### Search over strain along [100] under uniaxial stress for a target density of TiTaSi4 (F222)

The aim is to find the strain along [100] under uniaxial stress at which TiTaSi4 (F222) has a density of 6.564 g/cm³, within 0.010 g/cm³. Each run is an r2SCAN calculation in VASP. Runs are possible at 0, +1.5, +3 and +4.5 % only.

A first calculation at 0 % yields 6.641 g/cm³. The current value is too high. Since stretching a crystal usually lowers its density, the next run uses +1.5 %, which gives 6.570 g/cm³. That meets the target of 6.564 g/cm³. Search complete.